We calculate the maximum zone-centre phonon frequency without LO shift of 11 crystals that contain tungsten one after another, with PET-MAD-S 1.6 in UPET, until one lands within 20.00 cm⁻¹ of 280.86 cm⁻¹.

The volume per atom of each candidate is known from earlier calculations and appears below.

```json
[
  {"candidate": "W2Mo", "structure": "I4/mmm", "volume per atom (Å³)": 15.882},
  {"candidate": "Li3WCl6", "structure": "Fm-3m", "volume per atom (Å³)": 22.762},
  {"candidate": "TiRuWC", "structure": "P-6m2", "volume per atom (Å³)": 12.637},
  {"candidate": "AlGaWO6", "structure": "P-42_1m", "volume per atom (Å³)": 9.991},
  {"candidate": "ZrWSi4", "structure": "C2/m", "volume per atom (Å³)": 15.071},
  {"candidate": "Ti3W4", "structure": "Fmmm", "volume per atom (Å³)": 16.293},
  {"candidate": "TiWSi2", "structure": "Pmm2", "volume per atom (Å³)": 14.491},
  {"candidate": "Pt2WMo", "structure": "Pm", "volume per atom (Å³)": 15.285},
  {"candidate": "TaNbW2", "structure": "Pmmm", "volume per atom (Å³)": 16.894},
  {"candidate": "Ta2WCN2", "structure": "Pm", "volume per atom (Å³)": 11.374},
  {"candidate": "W3MoSe12", "structure": "P4/mmm", "volume per atom (Å³)": 29.252}
]
```

The choice follows a trend seen in earlier results for crystals that contain tungsten. Those with a larger volume per atom mostly have a lower maximum zone-centre phonon frequency without LO shift. The first candidate is TiRuWC, with a maximum zone-centre phonon frequency without LO shift of 667.21 cm⁻¹. Since the value is too high, we choose Li3WCl6, whose volume per atom is larger at 22.762 Å³. Its result is 359.06 cm⁻¹. The value is too high. Next comes W3MoSe12, with a larger volume per atom of 29.252 Å³, and it gives 286.34 cm⁻¹. That is within the tolerance, so this crystal is the one sought. The search stops here.